### Finding the biaxial strain in its plane that gives Zn2In2S5 (single layer) a chosen mean nearest-neighbour distance

At which biaxial strain in its plane does the mean nearest-neighbour distance of Zn2In2S5 (single layer) come to 2.4261 Å, within 0.0010 Å? We determine this with PET-OMat-S in UPET 0.3.1. The available settings are 0, +1, +2 and +3 %, and no others.

A first calculation at +1 % gives 2.4233 Å.

So far the result is too low, and stretching a crystal usually moves its atoms apart. The search therefore continues with +2 % and obtains 2.4305 Å. Neither +1 % nor +2 % gives a result within the tolerance, although the target of 2.4261 Å lies between them and no setting exists in between. The nearest result belongs to +1 %, with 2.4233 Å, and a straight line through both results meets the target at approximately +1.4 %.